**Finding the share of Pt replaced by Pd that gives PtS (P4_2/mmc) the wanted bulk modulus**

Task: find the share of Pt replaced by Pd at which the bulk modulus of PtS (P4_2/mmc) reaches 136.3 GPa, within 2.0 GPa. We answer this with r2SCAN calculations in VASP. Pick the setting from this list: 0, 25, 50, 75 and 100 %. Other values cannot be run.

Run 1 is at 50 %. We get 126.8 GPa. Too low. With only one run, the direction is unknown. So we try 75 % next and get 118.2 GPa.

A linear estimate from the last two runs gives about 22 %. The nearest setting available is 25 %. There we get 135.1 GPa. This lies within the tolerance. The search took three runs.